We search 10 crystals that contain zirconium for one with a minimum direct gap of 3.71 eV, within 0.10 eV, computing candidates one by one with LDA in SIESTA. Known values of the formation energy, taken from earlier calculations, are given for all candidates in the table.

\begin{tabular}{lr}
\hline
candidate & formation energy (eV/atom) \\
\hline
ZrBrN (Pmmn) & -2.1869 \\
CaZrN2 (R-3m) & -2.1801 \\
BaCaZr2O6 (Amm2) & -3.7315 \\
ZrSnSe2S2 (P3m1) & -1.0247 \\
BaCaZr2O6 (I-42m) & -3.7722 \\
Zr3SiO8 (Amm2) & -3.6167 \\
BaZrO3 (cubic perovskite) & -3.8243 \\
BaZr2SnO6 (P4/mmm) & -3.2521 \\
ZrO2 (fluorite) & -4.0069 \\
ZrSn2S6 (P-3m1) & -0.9528 \\
\hline
\end{tabular}

Guiding the search is a trend seen earlier in crystals that contain zirconium, whose members with a higher formation energy mostly show a smaller minimum direct gap.

A first run on ZrBrN yields 1.64 eV.

Since the result falls short, the next pick has a lower formation energy: ZrO2 at −4.0069 eV/atom, yielding 3.73 eV.

That matches the target of 3.71 eV, and the search among crystals stops here.